The question here is which of 11 crystals of space group R-3m that contain selenium has a density of 7.3 g/cm³, within 0.1 g/cm³. The density is calculated one candidate at a time with optB88-vdW in SIESTA.

The mean atomic mass of each candidate is already known and is listed in the table below.

| candidate | mean atomic mass (u) |
|---|---|
| Sb4Te5Se | 120 |
| In2Se3 | 93 |
| Cd2SeS | 84 |
| TiSe2 | 69 |
| Bi2SeO2 | 106 |
| Pb2SeS | 131 |
| Ga4Te5Se | 100 |
| MnBi2Se4 | 113 |
| Sc4Te5Se | 90 |
| Sn2SeS | 87 |
| Ge2SeS | 64 |

Earlier results for crystals of space group R-3m that contain selenium show that those with a higher mean atomic mass mostly also have a higher density. This was used to guide the choice of candidates.

For the first candidate, Ge2SeS, the calculated density is 4.8 g/cm³. The value is too low. The next choice is therefore Sb4Te5Se, which has a higher mean atomic mass of 120 u, and its result is 6.0 g/cm³. This is too low, so the next candidate has a higher mean atomic mass: Pb2SeS, with 131 u. It gives 7.6 g/cm³. At this point the search has to end. The results so far, read together with the rule we followed, point to a mean atomic mass somewhere between 120 u and 131 u, but there is no candidate left to try in that interval. Of the three runs, the one for Pb2SeS came nearest, giving 7.6 g/cm³.